Which of 14 crystals that contain germanium has a density of 7.12 g/cm³, within 0.30 g/cm³? We calculate the density one candidate at a time with PET-OMat-S in UPET.

The mean atomic mass of each candidate is already known and listed below:

<table>
<tr><th>candidate</th><th>structure</th><th>mean atomic mass (u)</th></tr>
<tr><td>Si5Ge2C3</td><td>Cm</td><td>32</td></tr>
<tr><td>Mn2SiGe</td><td>P2_1</td><td>53</td></tr>
<tr><td>Cr3Ge2</td><td>P-6m2</td><td>60</td></tr>
<tr><td>Hf3TaSiGe</td><td>C2</td><td>136</td></tr>
<tr><td>W3MoSi7Ge</td><td>Amm2</td><td>76</td></tr>
<tr><td>W2MoSi4Ge2</td><td>C2</td><td>80</td></tr>
<tr><td>ZrSiGe2O8</td><td>Cmm2</td><td>33</td></tr>
<tr><td>ZrTa3Si3Ge</td><td>Pm</td><td>99</td></tr>
<tr><td>GeSnO4</td><td>R-3m</td><td>43</td></tr>
<tr><td>Co2Si3Ge</td><td>Pn-3m</td><td>46</td></tr>
<tr><td>SiGe6Sn5</td><td>P31m</td><td>88</td></tr>
<tr><td>Si6Ge3Sn2C</td><td>P1</td><td>53</td></tr>
<tr><td>Mg2GeSnN4</td><td>Pc</td><td>37</td></tr>
<tr><td>ZrGeH3</td><td>Cmcm</td><td>33</td></tr>
</table>

Earlier results for crystals that contain germanium point to a trend. A higher mean atomic mass mostly comes with a higher density, so we pick candidates accordingly.

The calculation for W3MoSi7Ge, our first candidate, gives a density of 9.15 g/cm³.

The value is above the target. A lower mean atomic mass is therefore sought, and Mn2SiGe (53 u) is calculated next, giving 6.97 g/cm³.

This crystal meets the target, and the search ends after two runs.